Task: find which of 11 crystals of space group P4/mmm has a density of 6.936 g/cm³, within 0.200 g/cm³. Density is calculated one candidate at a time with PBEsol in the unnamed code.

Each candidate's mean atomic mass is known in advance:

| candidate | mean atomic mass (u) |
|---|---|
| CoRuSi2 | 54.04 |
| ZrHfSiB | 77.15 |
| Fe4Co3Pt | 74.41 |
| GaNi5As | 62.59 |
| ZnFe2Co4Si | 55.11 |
| LiMg | 15.62 |
| NiPd | 82.56 |
| Sr2CaHf3O9 | 59.65 |
| Sr3ZrHf2O9 | 57.00 |
| ReMoO6 | 47.27 |
| SrTi2PbO6 | 48.65 |

Earlier results for crystals of space group P4/mmm mostly pair a higher mean atomic mass with a higher density. The next candidate is chosen on that basis.

Starting with ZnFe2Co4Si, the calculated density is 8.439 g/cm³. ReMoO6 follows, chosen for its lower mean atomic mass of 47.27 u. Result: 5.875 g/cm³. Linear estimate: mean atomic mass near 50.51 u. The nearest remaining candidate, SrTi2PbO6 at 48.65 u, gives 6.782 g/cm³. The result lies within the tolerance, so the search stops at this crystal.